# Finding the biaxial strain in the (11-20) plane that gives AlBP2 (P3m1) a chosen in-plane stress

For AlBP2 (P3m1), which biaxial strain in the (11-20) plane gives an in-plane stress of 1.753 GPa, within 0.300 GPa? We answer this with calculations in VASP 6.6.1, using PBE. Only the settings -1, -0.5, +0.5 and +1 % are available for calculation.

We begin at +0.5 %, which gives 1.297 GPa. The current value is too low. It is known that more stretching needs more tensile stress, so the appropriate next step is +1 %, for which the value is 2.556 GPa. No available setting meets the tolerance. The neighbouring settings +0.5 % and +1 % give results on either side of 1.753 GPa, and the closest is +0.5 %, at 1.297 GPa. Interpolating linearly between them, the target would be reached at roughly +0.68 %.